The question considered here is which strain along [0001] under uniaxial stress brings the volume per atom of Cd5Hg3SeS7 (R3m) to 27.417 Å³, to within 0.030 Å³. It is answered by calculations in UPET with PET-OMat-S. Runs were possible at 0, +1.5, +3 and +4.5 % only, and the discussion below is confined to these settings.

As a starting point, the calculation at 0 % gives 26.898 Å³.

At +3 %, the calculation gives 27.241 Å³. This setting was selected because the preceding value was too low and because stretching a crystal usually gives it more volume.

From the last two runs, a linear estimate gives about +4.5 %. Of the available settings, +4.5 % lies closest, and it yields 27.416 Å³.

This is sufficiently close to the target value of 27.417 Å³, and the search ends here.